The aim was to find which of 13 crystals that contain fluorine has a band gap of 5.70 eV, within 0.20 eV. Candidates were calculated one after another using MS2 in GPAW. Before these calculations, the structures were relaxed with PBEsol, which is a different method. The table below gives the known mean atomic mass for each candidate.

| candidate | mean atomic mass (u) |
|---|---|
| LiTaF3 (R-3) | 48.98 |
| K2ClF (P4/mmm) | 33.16 |
| InCuF4 (C2/m) | 42.39 |
| KNa2IrF6 (Fm-3m) | 39.13 |
| NaIF2 (R-3m) | 46.97 |
| KNa2ScF6 (Fm-3m) | 24.40 |
| ZrNiF6 (Fm-3m) | 32.99 |
| NaInF4 (R-3m) | 35.63 |
| AlAuF4 (Cmmm) | 49.99 |
| GaCuF4 (Cmmm) | 34.88 |
| LiF (rock salt) | 12.97 |
| CsPbF3 (cubic perovskite) | 79.42 |
| LiSbF6 (R-3) | 30.34 |

The search is guided by a trend seen in earlier results for crystals that contain fluorine. In these, a higher mean atomic mass is mostly accompanied by a smaller band gap. NaIF2 was calculated first and gave a band gap of 3.01 eV. To raise the result, the next candidate needed a lower mean atomic mass. K2ClF, with 33.16 u, gave 5.65 eV. It is therefore the crystal that was looked for. The search required two runs.